At which pressure does the volume per atom of WS2 (2H-MoS2 type) come to 15.4 Å³, within 0.1 Å³? We settle this by calculations with PBE+D3(BJ) in the unnamed plane-wave code. Calculations are available only at the following settings: -2, -1, 0, 0.9, 2.1, 4.5, 9, 15 and 30 GPa.

The first run, at 0 GPa, gives 17.4 Å³. The value so far is too high. Since pressure lowers the volume per atom, the next setting to try is 0.9 GPa, which gives 17.1 Å³. A straight line through the last two runs reaches the target at about 6.00 GPa. The nearest available setting is 4.5 GPa, which gives 16.4 Å³.

Following a straight line through the previous two results leads to about 9.64 GPa, so the next run is at 9 GPa. It gives 15.7 Å³. We are closer but not there yet, so the next run goes further, to 30 GPa. It yields 13.8 Å³. From a linear estimate based on the last two runs, the target should be reached near 12.32 GPa. The closest setting we can use is 15 GPa, and it yields 15.0 Å³. Between 9 GPa and 15 GPa the result passes through 15.4 Å³, but no available setting lies close enough to it. The best we can offer is 9 GPa, which gives 15.7 Å³. If the results change linearly between the two settings, the target would be met at about 11.57 GPa.